## Strain along [001] under uniaxial stress as a control on the transverse strain of Mg5Zn2O7 (I4/mmm)

We ask at which strain along [001] under uniaxial stress the transverse strain of Mg5Zn2O7 (I4/mmm) reaches 0.73 %, within 0.07 %, and answer this with calculations using SevenNet-l3i5 in SevenNet 0.13.0. Only the settings -2.4, -1.2, +1.2 and +2.4 % enter the calculations, so the answer must come from among them.

The search starts at +2.4 %, where the result is -0.67 %. The current result is too low, and a crystal that is stretched in one direction usually shrinks across it. The next run therefore uses -1.2 % and yields 0.36 %. Drawing a straight line through the two latest results puts the target near -2.5 %. At -2.4 %, the closest setting on offer, the result is 0.74 %. This meets the target of 0.73 % within the tolerance, so no further runs are needed.

The table below lists every run described above, in the order in which it was made.

```json
[
  {"strain (%)": 2.4, "transverse strain (%)": -0.67},
  {"strain (%)": -1.2, "transverse strain (%)": 0.36},
  {"strain (%)": -2.4, "transverse strain (%)": 0.74}
]
```